# Finding the shear strain between [11-20] and [1-100] that gives SnS2 (CdI2 type) a chosen band gap

The task was to set the shear strain between [11-20] and [1-100] so that SnS2 (CdI2 type) had a band gap of 0.956 eV, within 0.010 eV. Calculations with rev-vdW-DF2 in VASP 6.6.1 answered it. Runs were possible only at 0, +1.5, +3 and +4.5 %.

A first run at 0 % came out at 1.153 eV. The first run had used the setting at one end of the range. Its result was too high. Only settings on one side were left. The next was +1.5 %. It gave 1.092 eV.

The linear estimate from the last two runs was about +4.8 %. The nearest setting we could use was +4.5 %. There the value was 0.960 eV. That met the tolerance. The search was over after three runs.